# Pressure as a handle on the lattice parameter c of FeCo3Ge (Cmcm)

The question is at which pressure the lattice parameter c of FeCo3Ge (Cmcm) reaches 3.9654 Å, within 0.0020 Å. I answered it with r2SCAN+rVV10 calculations in the unnamed code. The calculations can only be done at 0, 2, 4 and 6 GPa. Any answer has to come from that set.

I started at 0 GPa and got 3.9938 Å. As the value is too high and pressure usually shortens the lattice parameters, the search shifts to 2 GPa. That run gave 3.9795 Å.

From the last two runs, a linear estimate gives about 4.0 GPa. The next run is at 4 GPa, the closest setting available, and it gives 3.9666 Å. That's within the tolerance, so the search is done.